The task is set for ScAl2GaO6 (R3). At which biaxial strain in the (0001) plane does its strain normal to the plane come to -1.43 %, within 0.10 %? Calculations with PBEsol in VASP 6.6.1 are used to answer this. Only the settings -2, -1, +1 and +2 % are available for runs.

At -1 %, a first value of 0.72 % is obtained. +1 % is chosen next. The reason is that the current value is too high and a crystal that is stretched in a plane usually gets thinner across it. The run at +1 % gives -0.69 %. By a linear estimate, about +2.0 % is needed. This is rounded to +2 %. There, -1.37 % is obtained. The tolerance is met, so no further runs are needed.